## The band gap of Al2GaAs3 (P3m1) as a function of biaxial strain in the (0001) plane, and where it hits the target

Target: a band gap of 1.765 eV for Al2GaAs3 (P3m1), with a tolerance of 0.010 eV. The setting to vary is the biaxial strain in the (0001) plane, and the calculations use G0W0@PBE in VASP. The crystal structures had been relaxed with r2SCAN before these calculations. We can only run the calculations at 0, +0.5, +1 and +1.5 %.

At +1.5 %, the first result is 1.534 eV. The value from the first run, made at the extreme setting, is too low. With only one direction left, we take +1 % next. The result is 1.659 eV. A straight line through the last two runs reaches the target at about +0.58 %. The nearest available setting is +0.5 %, which gives 1.761 eV. That is within the tolerance, and the search ends after three runs.

For reference, here are all the runs from this search, in the order they were carried out:

| strain (%) | band gap (eV) |
|---|---|
| 1.5 | 1.534 |
| 1 | 1.659 |
| 0.5 | 1.761 |